**Which of the films that contain nitrogen has the wanted band gap**

Among 11 films that contain nitrogen, I looked for one with a band gap of 1.450 eV, give or take 0.050 eV. Each candidate was calculated separately with PBE in the unnamed plane-wave code.

Here is the mean nearest-neighbour distance for each candidate, taken from earlier calculations:

| candidate | crystal structure | film | mean nearest-neighbour distance (Å) |
|---|---|---|---|
| Lu2Si3N4O3(100) | P-42_1m | 11.4 Å | 1.7518 |
| ScAlIn2N4(010) | Cm | 8.6 Å | 1.9816 |
| AlGaIn3Sb3N2(010) | Cm | 8.0 Å | 2.2310 |
| VMoN2(10-10) | P6_3/mmc | 12.1 Å | 2.0663 |
| TiNb3N4(100) | Imm2 | 4.4 Å | 2.0700 |
| ZrHf3N4(100) | Imm2 | 4.8 Å | 2.1115 |
| Al2PN(11-20) | P3m1 | 10.5 Å | 1.9896 |
| NbMo2CN2(11-20) | P3m1 | 7.3 Å | 2.0991 |
| GaInAsN(11-20) | – | 7 Å, As at the surface | 2.1755 |
| Al2InN3(11-20) | P3m1 | 4.9 Å | 1.8824 |
| Al9SbAs2N6(100) | – | 10 Å, Sb at the surface | 1.9787 |

Looking at earlier results for films that contain nitrogen, those with a larger mean nearest-neighbour distance tend to have a smaller band gap. I used that to pick candidates.

The first candidate is NbMo2CN2(11-20), and its band gap comes out at 0.000 eV. That's too low, so next is a crystal with a smaller mean nearest-neighbour distance: Lu2Si3N4O3(100), at 1.7518 Å. It gives 1.441 eV. It's within the tolerance, so this is the one. Total: two runs.